To find the biaxial strain in the (100) plane giving Zr5Te2Se2 (C2/m) a density of 7.053 g/cm³ (tolerance 0.010 g/cm³), a series of LDA calculations was carried out in VASP. Runs can be carried out at -1, 0, +1 and +2 %, and nowhere in between.

Starting at 0 %, the result is 7.207 g/cm³.

At this stage the result is too high. It is known that stretching a crystal usually lowers its density, so the search moved to +1 %, which gave 7.126 g/cm³.

A straight line through the last two runs reaches the target at about +1.9 %. The nearest available setting is +2 %, which gives 7.046 g/cm³.

The result is within the tolerance, and no further runs are needed.